### Searching crystals that contain gallium for a given mean nearest-neighbour distance

The workflow calculates the mean nearest-neighbour distance of 14 crystals that contain gallium, one at a time. It stops when a result lies within 0.0200 Å of 2.3731 Å. The calculations use CHGNet 0.3.0+D3(BJ) in the chgnet package. The mean atomic mass of every candidate is already known and is listed below.

```
candidate   structure  mean atomic mass (u)
AlGa2In2N5     C222_1                    47
Ga2O3            R-3c                    37
GaN         rock salt                    42
Al4GaAs5         Imm2                    55
GaCuS2          I-42d                    49
ScGa2N3        P6_3mc                    38
GaIn3N4            Pm                    59
AlGa6InP8          Pm                    50
GaAl3N4         Pm-3m                    26
YGaSe3           P3m1                    79
AlGa2N3          P3m1                    35
Ga2TeSe           R3m                    87
GaInSe2            Pm                    86
Ga2AsP           P3m1                    61
```

For crystals that contain gallium, earlier results show a trend. Where the mean atomic mass is higher, the mean nearest-neighbour distance is mostly larger. The choice of candidates follows this trend.

Candidate one is GaInSe2. It yields 2.4766 Å. The target is lower than this result. The next choice is YGaSe3, whose mean atomic mass is lower, at 79 u. It gives 2.5433 Å. The result for YGaSe3 moved away from the target, against the rule of thumb. So the mean atomic mass is not all that counts. The search continues. Since the value is too high, the next crystal needs a lower mean atomic mass. Ga2AsP has a mean atomic mass of 61 u. Its calculated value is 2.3759 Å. The target of 2.3731 Å is met by this crystal. The search stops after three runs.